Question: which of 13 crystals of space group Amm2 that contain oxygen reaches a volume per atom of 13.047 Å³, within 0.400 Å³? I compute candidates one by one using PBE in the unnamed code.

For guidance, here is the mean atomic mass of each candidate, known beforehand.

\begin{tabular}{lr}
\hline
candidate & mean atomic mass (u) \\
\hline
KNbO3 & 36 \\
NaLuTi2O6 & 39 \\
CsLaZr2O6 & 55 \\
ZrCo2WO8 & 43 \\
ScPb2BiO6 & 76 \\
NaYZr2O6 & 39 \\
TiCo2WO8 & 40 \\
Rb3KNi2O4 & 48 \\
Ta2NbBiO10 & 59 \\
Sr2NbBiO6 & 57 \\
Na12CuAgHg2O8 & 41 \\
KTaO3 & 54 \\
KYZr2O6 & 41 \\
\hline
\end{tabular}

Among crystals of space group Amm2 that contain oxygen, a higher mean atomic mass has mostly gone with a larger volume per atom in earlier results. This guides which candidate I try next. The search begins with ZrCo2WO8, with a volume per atom of 14.080 Å³. Above the target, so the next candidate should have a lower mean atomic mass. TiCo2WO8, at 40 u, gives 13.209 Å³. That puts it within the tolerance of the target, so this is the crystal sought, found after two runs.